The thickness of a film with (0001) faces is varied until the electron affinity of AlGaO3 (R-3) lies within 0.010 eV of 2.644 eV. The electron affinity is obtained with HSE06@PBE in GPAW 26.7.0. The geometries used here come from an earlier relaxation with PBE. Only the settings 4.5, 8.9, 13.4 and 17.9 Å are available for calculation.

The search starts at 4.5 Å, which gives 2.809 eV.

A value that is too high at the end of the range leaves only one direction open. This was the case for the first run. The next run used 13.4 Å. The calculation gave 2.596 eV.

The results at 4.5 Å and 13.4 Å bracket the target. A run at 8.9 Å, between them, gives 2.651 eV.

This result matches the target of 2.644 eV within the tolerance. The search ends here, after three runs.